**Finding the biaxial strain in the (100) plane that gives Fe3Ni2 (C2/m) a chosen in-plane stress**

At which biaxial strain in the (100) plane does the in-plane stress of Fe3Ni2 (C2/m) reach 5.220 GPa, to within 0.500 GPa? Calculations with PBEsol in VASP 6.6.1 are used to find out. Only the settings -2.4, -1.2, +1.2 and +2.4 % are available for calculation.

A first calculation at +1.2 % yields 1.410 GPa.

So far the result is too low. Given that more stretching needs more tensile stress, the setting on the side indicated is +2.4 %, and it yields 5.029 GPa. That is close enough to the target to count, and the search ends here.